Using PBE in VASP, we calculate the density of 11 crystals of two elements one by one until one comes within 0.3 g/cm³ of 3.0 g/cm³.

The mean atomic mass is already known for every candidate, as listed below.

```
candidate	structure	mean atomic mass (u)
TaAs	P4/mmm	127.9
MgS	P4_12_12	28.2
TiIn4	P6/mmm	101.4
In2Ge	P6_3/mmc	100.8
CsRh3	Im-3m	110.4
Mo3As	Cu3Au type	90.7
TaAl2	P-1	78.3
As2F	cubic Laves	56.3
TiB4	Pmmm	18.2
Y2As	R-3m	84.2
Al4Ni	P6/mmm	33.3
```

The choice is guided by a trend seen in earlier results for crystals of two elements: the ones with a higher mean atomic mass mostly have a higher density. First up is TiIn4, with a density of 6.4 g/cm³. Too high, so the next candidate should have a lower mean atomic mass. We take As2F (56.3 u) and get 5.3 g/cm³. That is too high. The next candidate, MgS, has a lower mean atomic mass (28.2 u) and gives 2.1 g/cm³. A linear estimate based on the last two results lands at a mean atomic mass of about 36.1 u. The nearest remaining candidate, Al4Ni (33.3 u), gives 3.1 g/cm³. This crystal meets the target of 3.0 g/cm³ within the tolerance, and the search ends.